### Search among crystals of three elements for a given density of states near the Fermi level

Which of the 10 crystals of three elements reaches a density of states near the Fermi level of 0.284 states/eV per atom, within 0.020 states/eV per atom? To answer this, r2SCAN calculations in Quantum ESPRESSO 7.5 are run for one candidate at a time. All calculations start from structures previously relaxed with rev-vdW-DF2. The table below lists the mean atomic mass, already known, for each candidate.

| candidate | structure | mean atomic mass (u) |
|---|---|---|
| CrRuCl6 | R3 | 45.7 |
| NbWS4 | P-6m2 | 67.5 |
| ScBN2 | P-6m2 | 20.9 |
| WPI | P-6m2 | 113.9 |
| ZrMoS4 | P2/m | 52.6 |
| B2PN | P-3m1 | 16.7 |
| Al2PN | P-3m1 | 24.7 |
| TaCrS4 | P-6m2 | 60.2 |
| TiNbS4 | P-6m2 | 44.8 |
| NbReS4 | P-6m2 | 67.9 |

In earlier results for crystals of three elements, the density of states near the Fermi level is mostly higher where the mean atomic mass is higher. This is used to choose the next candidate. Starting with TaCrS4, the calculation gives 0.398 states/eV per atom. With the result too high, TiNbS4 is chosen for its lower mean atomic mass of 44.8 u. It yields 0.465 states/eV per atom. Moving away from the target, the result for TiNbS4 goes against the rule of thumb, and the mean atomic mass is evidently not all that counts. The search goes on. Since the result is above the target, the next candidate has a lower mean atomic mass. The choice is B2PN (16.7 u), which gives 0.268 states/eV per atom. Its value matches the target of 0.284 states/eV per atom within the tolerance, so the search ends here.